Question: which strain along [001] under uniaxial stress gives Sb2Se3 (Pnma) a band gap of 1.08 eV, to within 0.01 eV? Runs with VASP 6.6.1 at the EV93 level settle it. Structures were relaxed beforehand with HSE06+D3. We can run at -2, -1, 0, +1 and +2 % and at no other setting.

At 0 %, the starting value is 1.15 eV. The value is too high. With only one point, the direction is unclear, so we try +2 %, which gives 1.23 eV. From a straight line through the last two runs, the estimate is −1.7 %. The run at −2 %, nearest to it, gives 1.04 eV. A linear estimate from the last two runs puts the target at about −1.2 %, so we run the closest setting, −1 %, and get 1.10 eV. Neither −2 % nor −1 %, which are neighbours among the available settings, gives a result within tolerance, although 1.08 eV lies between the two. The nearest result is 1.10 eV, from −1 %. Interpolating linearly gives about −1.3 %.